## Screening of crystals that contain tin with respect to maximum zone-centre phonon frequency without LO shift

A crystal with a maximum zone-centre phonon frequency without LO shift of 132.01 cm⁻¹, within 30.00 cm⁻¹, was searched for among 10 crystals that contain tin. To this end, the maximum zone-centre phonon frequency without LO shift was computed with VASP 6.6.1, using LDA, for one candidate at a time. The following table lists the candidates together with their volume per atom, taken from earlier calculations.

| candidate | structure | volume per atom (Å³) |
|---|---|---|
| CuAu2Sn | Heusler | 16.9 |
| Hf2SnPbO6 | Amm2 | 13.7 |
| SiGeSnN4 | P2_1/m | 12.8 |
| Hf2SiSnO8 | I-4m2 | 11.6 |
| ZnSnN2 | P2_1/c | 13.7 |
| Hf2AgIrSn2 | R3m | 20.7 |
| SrHf2SnO6 | Amm2 | 13.6 |
| Sn2SeS | P4/mmm | 24.5 |
| ZnSnN2 | P3m1 | 13.2 |
| Sr2SnPbO6 | P4/mmm | 13.9 |

Among crystals that contain tin, a larger volume per atom has been found in earlier results to go mostly with a lower maximum zone-centre phonon frequency without LO shift, and the selection was guided accordingly.

1. For ZnSnN2 (P3m1), the first candidate, the maximum zone-centre phonon frequency without LO shift was calculated as 633.27 cm⁻¹.
2. A crystal with a larger volume per atom was required, since the result was too high. For CuAu2Sn, with 16.9 Å³, the calculation yielded 133.34 cm⁻¹.

With this value, the crystal sought was found, and no further candidates were examined.